The pressure at which K2CuBiBr6 (Fm-3m) attains a prescribed volume per atom

This section seeks the pressure for which K2CuBiBr6 (Fm-3m) attains a volume per atom of 30.05 Å³, allowing a deviation of 0.20 Å³. The volume per atom is calculated with PBE using VASP. Runs were possible at 0, 1, 2 and 4 GPa only, and the discussion below is confined to these settings.

Beginning at 0 GPa, the first run returns 33.71 Å³. At 1 GPa, the calculation gives 32.51 Å³. This setting was selected because the preceding value was too high and because pressure lowers the volume per atom. A linear estimate based on the last two runs places the target near 3.0 GPa. The closest setting that can be used is 4 GPa, and there the result is 29.96 Å³. As this value is within the tolerance of the target, the search is concluded, having required three runs in total.